At which biaxial strain in the (001) plane does the mean nearest-neighbour distance of ZnHgS2 (Cm) come to 2.387 Å, to within 0.001 Å? Calculations with Stillinger-Weber in LAMMPS are used to find out. Settings other than -0.8, 0, +0.8 and +1.6 % cannot be run.

At 0 %, the calculated value is 2.392 Å.

Stretching a crystal usually moves its atoms apart, and the value so far is too high. The next run accordingly uses -0.8 % and yields 2.387 Å. The result is within the tolerance, so no further runs are needed. Total: two runs.